We wanted to find the biaxial strain in the (0001) plane at which the mean nearest-neighbour distance of GaSe (R3m) came to 2.4186 Å, within 0.0020 Å, and answered this with LDA calculations in CP2K. Calculations were limited to the settings -3, -1.5, 0, +1.5 and +3 %.

At 0 %, the first calculation gave 2.4281 Å. The result so far was too high. Since stretching a crystal usually moves its atoms apart, the next run used -3 %, which gave 2.4104 Å. Drawing a straight line through the last two results, we estimated the target at about -1.6 %. We ran at -1.5 %, the nearest available setting, and obtained 2.4190 Å. With the result inside the tolerance around the target of 2.4186 Å, the search finished after three runs.